**Search over pressure for a target volume per atom in Ge2SiN4 (Cc)**

For Ge2SiN4 (Cc), the pressure was sought at which the volume per atom equals 10.01 Å³ to within 0.04 Å³, using Quantum ESPRESSO 7.5 with PBEsol. No settings other than 0, 4, 8 and 16 GPa are accessible in the calculations.

At 0 GPa, the first calculation yielded 10.72 Å³. Because pressure lowers the volume per atom, a result that is too high indicates on which side the next setting lies. 8 GPa was therefore run, giving 10.35 Å³. From a straight line through the last two points, the target is expected at approximately 15.4 GPa, so the nearest available setting, 16 GPa, was used next, giving 10.02 Å³. The required value of 10.01 Å³ is reproduced within the tolerance. No further settings were tried.